We sought the pressure at which the mean nearest-neighbour distance of ZnPbS2 (R-3m) reaches 2.68 Å to within 0.01 Å, using LAK calculations in VASP. Runs are available at 0, 2, 4 and 6 GPa and at no other settings.

An initial calculation at 0 GPa returned 2.73 Å.

The next setting, 4 GPa, was selected on physical grounds: the value so far was too high, and pressure usually brings the atoms closer together. This run gave 2.68 Å. With this value inside the tolerance, the search was concluded.